**The mean nearest-neighbour distance of ZrRu3C (Pm-3m) as a function of pressure: locating a target value**

The question is at which pressure the mean nearest-neighbour distance of ZrRu3C (Pm-3m) reaches 2.177 Å, within 0.001 Å. We answer it with PBEsol calculations in VASP 6.6.1. For this question, only the settings 0, 2, 4 and 6 GPa are open to us in the runs.

Run 1 is made at 0 GPa. Result: 2.192 Å. Known from physics: pressure usually brings the atoms closer together. With the current value too high, the search moves to 4 GPa and obtains 2.182 Å. A straight line through the last two runs reaches the target at about 6.0 GPa. The nearest available setting is 6 GPa, which gives 2.177 Å. With this, the target of 2.177 Å is met within the tolerance, and the search stops.

The following table summarises the runs in the sequence in which they were performed.

| pressure (GPa) | mean nearest-neighbour distance (Å) |
|---|---|
| 0 | 2.192 |
| 4 | 2.182 |
| 6 | 2.177 |